**Locating the target Debye temperature in a screen of crystals that contain gallium**

This report tracks a search among 10 crystals that contain gallium for a Debye temperature of 539 K within 10 K, using SevenNet-0 in SevenNet, one candidate per run.

The table lists the mean nearest-neighbour distance of each candidate as obtained in earlier calculations.

```
candidate    structure  mean nearest-neighbour distance (Å)
GaAs          wurtzite                               2.4908
ScGaAu2Se4       P-3m1                               2.4946
GaIn5As5P           Cm                               2.5634
Ga3InSb2P2          Cm                               2.4897
Al3GaH12          R-3m                               1.7265
Ga2InP3          I-4m2                               2.4221
Y3Sc2GaN6           Cm                               2.2512
ScAlGaInSe6         R3                               2.5917
Al2Ga5Sb4P3        R3m                               2.4888
ZnGaAgSe3           Cm                               2.4771
```

The choice is guided by earlier results for crystals that contain gallium: there, a larger mean nearest-neighbour distance mostly means a lower Debye temperature. Starting with GaAs, we obtain a Debye temperature of 267 K. Too low. We move to a smaller mean nearest-neighbour distance and take Y3Sc2GaN6 (2.2512 Å), which gives 545 K. That matches the target of 539 K, so this crystal is the one sought. The search ends after two runs.